### Setting the minimum direct gap of SiGe (zinc blende) through the shear strain between [110] and [001]

This section determines, by calculation with AM05 in SIESTA 5.4.2, the shear strain between [110] and [001] that gives SiGe (zinc blende) a minimum direct gap of 1.56 eV to within 0.01 eV. At settings other than 0, +1.12, +2.25 and +3.38 %, no runs could be done.

Starting at +3.38 %, one obtains 1.36 eV.
At the outermost setting the first result falls short of the target. The remaining candidates all lie on one side of it, so +2.25 % follows, with the result 1.47 eV.
Drawing a straight line through the two most recent results gives an estimate of about +1.3 %. At the nearest available setting, +1.12 %, the value is 1.56 eV.
With this value the tolerance is met, and the search is complete.